Search over biaxial strain in the (010) plane for a target Fermi velocity in TiAlCoIr (Pmmm)

Sought here is the biaxial strain in the (010) plane that gives TiAlCoIr (Pmmm) a Fermi velocity of 3.25 ×10⁵ m/s within 0.03 ×10⁵ m/s. The values come from PBE in SIESTA. Sampling is restricted to -2, -1, 0, +1 and +2 %, with nothing in between.

A first calculation at 0 % returns 3.62 ×10⁵ m/s.

One point cannot show which way lowers the value, so a second run is made at -2 %: 3.25 ×10⁵ m/s.

The target of 3.25 ×10⁵ m/s is met within the tolerance, and the search is complete after two runs.